The task is to find the strain along [001] under uniaxial stress at which the uniaxial stress of MnS (Cmc2_1) reaches 0.287 GPa, within 0.060 GPa. This is determined by calculations with PBEsol in VASP. Runs are limited to -1, -0.5, +0.5 and +1 %.

The first run, at +1 %, gives 0.599 GPa. The last value is too high. Because more stretching needs more tensile stress, the search moves to +0.5 %. The result there is 0.294 GPa. The deviation from the target is within the tolerance, which ends the search.